The question here is which of 11 crystals that contain zirconium has a formation energy of −1.0731 eV/atom, within 0.0300 eV/atom, where the formation energy is calculated with r2SCAN in the unnamed code one candidate at a time.

The table below collects the mean nearest-neighbour distance for every candidate, taken from earlier calculations.

| candidate | structure | mean nearest-neighbour distance (Å) |
|---|---|---|
| Zr2HfAlN | Cmcm | 2.384 |
| ZrTaWMoSi8 | P2 | 2.523 |
| Zr2NbMo3N6 | P3m1 | 2.177 |
| ZrTi2C3 | P-3m1 | 2.217 |
| ZrWSi2Ge2 | Amm2 | 2.733 |
| ZrTi2WSi4 | I-4m2 | 2.539 |
| ZrTiSi | P-62m | 2.669 |
| Sr3ZrSn2O9 | P-3m1 | 2.202 |
| ZrCu2Si2 | I4/mmm | 2.424 |
| ZrTa3Si4 | Pmmm | 2.621 |
| ZrTlCuN2 | P-4m2 | 2.275 |

Among crystals that contain zirconium, a larger mean nearest-neighbour distance has mostly gone together with a higher formation energy in earlier results. We use this to choose the next candidate. For ZrTa3Si4, the first candidate, the calculation yields −0.2840 eV/atom. That is too high, so a crystal with a smaller mean nearest-neighbour distance is next: Zr2HfAlN, whose mean nearest-neighbour distance is 2.384 Å. It gives −1.0843 eV/atom. This crystal meets the tolerance, and the search closes after two runs.